This entry tracks a search for the strain along [001] under uniaxial stress that brings the minimum direct gap of AlAs (zinc blende) to 2.878 eV, within 0.010 eV, using G0W0@PBE calculations in VASP. Be aware that the structures were not relaxed with the same method. The relaxation was done earlier with PBEsol. Bear in mind that we can only look at 0, +1.5, +3 and +4.5 %, since those are the settings for which runs can be done here.

Starting from 0 %, the first result is 2.962 eV. The first run sat at one end of the available settings and its value came out too high. That leaves only the settings on one side, so the next run uses +3 %, which gives 2.783 eV.

A straight line through the last two runs reaches the target at about +1.4 %. The nearest available setting is +1.5 %, which gives 2.878 eV. This is within the tolerance of the target, so the search stops here after three runs.

The table below lists every run described above, in the order in which they were made.

| strain (%) | minimum direct gap (eV) |
|---|---|
| 0 | 2.962 |
| 3 | 2.783 |
| 1.5 | 2.878 |